This section seeks the biaxial strain in the (10-10) plane that brings the density of In2O3 (R-3c) to 6.90 g/cm³, within 0.01 g/cm³. The calculations are done with SevenNet-0 in SevenNet. Only the settings -1, -0.5, 0, +0.5 and +1 % were available for the runs.

At 0 %, the first run yields 6.94 g/cm³.
It is known that stretching a crystal usually lowers its density. With the present value too high, the next run therefore uses +1 %, which yields 6.87 g/cm³.
Linear estimation from the last two runs gives about +0.57 %. Of the available settings, +0.5 % lies nearest, and it yields 6.90 g/cm³.
Since this result is close enough to the target of 6.90 g/cm³, the search ends.